One by one, 11 crystals that contain germanium are calculated with HISS in the unnamed code, with the goal of finding a band gap of 0.42 eV within 0.10 eV.

Earlier calculations give the mean nearest-neighbour distance of each candidate, as listed in the following table.

| candidate | mean nearest-neighbour distance (Å) |
|---|---|
| MgGeSb2 (I-42d) | 2.6770 |
| Ti4Ni3PtGe4 (P-43m) | 2.4389 |
| TiGe (NiAs type) | 2.6040 |
| Ba2GeO4 (I4/mmm) | 2.1336 |
| SrGeO3 (cubic perovskite) | 2.0431 |
| HfMnIrGe (F-43m) | 2.6625 |
| MnCd2Re5Ge4 (Cmmm) | 2.5944 |
| Sc2Al4FeGe2 (I4/mmm) | 2.5478 |
| TiTaSi3Ge (C2) | 2.5321 |
| CdGeP2 (I-42d) | 2.3787 |
| TiNiGe (half-Heusler) | 2.4151 |

Earlier results for crystals that contain germanium show that those with a larger mean nearest-neighbour distance mostly have a smaller band gap. This trend guides the choice among the candidates.

A first calculation on TiGe yields 0.00 eV. This is too low, so a crystal with a smaller mean nearest-neighbour distance is chosen next: Sc2Al4FeGe2, with a mean nearest-neighbour distance of 2.5478 Å. It gives 0.00 eV. That falls short of the target, which points to a smaller mean nearest-neighbour distance. The next candidate is TiTaSi3Ge (2.5321 Å), and it yields 0.00 eV. Being below the target, this result leads us to Ti4Ni3PtGe4, which has a smaller mean nearest-neighbour distance of 2.4389 Å. The calculation returns 0.44 eV. The search thus ends with this crystal, which matches the target of 0.42 eV within the tolerance. In total it took four runs.